## Searching crystals that contain yttrium for a target effective electron mass

Goal: among 13 crystals that contain yttrium, one with an effective electron mass of 0.23 mₑ, within 0.04 mₑ. The effective electron mass is calculated per candidate with PBE in VASP. Previous calculations provide the band gap of each candidate. The table lists them.

| candidate | structure | band gap (eV) |
|---|---|---|
| Y12SiO20 | I23 | 3.16 |
| Y2Al2GaInN6 | P1 | 2.29 |
| YGaO3 | P6_3/mmc | 2.49 |
| YTi2TaO8 | I-4m2 | 2.69 |
| Y2Mg3Sb4 | P-43m | 1.07 |
| YInN2 | C2/m | 0.42 |
| YAlGa3In3N8 | Pm | 0.62 |
| Cs2Y2Cd2TeSe5 | Amm2 | 1.94 |
| Y2AlGa3In2N8 | Pm | 0.92 |
| BaCaYTaO6 | F-43m | 3.37 |
| YSc2Ga2InN6 | C2 | 1.70 |
| LaYGa2O6 | P-3m1 | 2.51 |
| YSc2InN4 | P2/m | 0.81 |

Earlier results for crystals that contain yttrium show that those with a larger band gap mostly have a larger effective electron mass. This guides the choice of the next candidate. Starting with Y2Al2GaInN6, we get 0.36 mₑ. Since the value is above the target, the next choice is Cs2Y2Cd2TeSe5, whose band gap is smaller at 1.94 eV. The result is 0.24 mₑ. The result matches the target of 0.23 mₑ, so this is the crystal sought. The search ends after two runs.